The aim was to find which of 12 crystals that contain lead had an elastic constant C11 of 194 GPa, within 8 GPa. The elastic constant C11 was calculated for one candidate at a time with PBEsol in the unnamed plane-wave code. Earlier calculations had already given the mean nearest-neighbour distance for every candidate. These values are shown in the table.

```
candidate  structure  mean nearest-neighbour distance (Å)
PtPb       NiAs type                                2.784
MgPb2S3        P-3m1                                2.796
PbSb2O6           R3                                2.056
Sr2ZrPbO6      Fm-3m                                2.238
Pb2TeSe         R-3m                                3.101
Ca3La3Pb2       R-3m                                3.490
TiZn2PbO6         R3                                1.960
Li2WPbO6        P4/m                                2.017
LiPbAs      P4_2/mmc                                2.614
Ti4HgPbC2      P-6m2                                2.334
ZnNiPb2        P-3m1                                2.628
Si3Ge4Pb         R3m                                2.433
```

For crystals that contain lead, earlier results indicated that the elastic constant C11 was mostly lower when the mean nearest-neighbour distance was larger. Candidates were picked on that basis.

The first candidate was PbSb2O6, with a calculated elastic constant C11 of 86 GPa. Too low. A smaller mean nearest-neighbour distance was sought, and TiZn2PbO6, at 1.960 Å, gave 278 GPa. From the last two points, a straight line gave about 2.002 Å for the mean nearest-neighbour distance at the target. Li2WPbO6, with 2.017 Å, was nearest among those left and gave 190 GPa. This crystal met the target, so the search stopped here.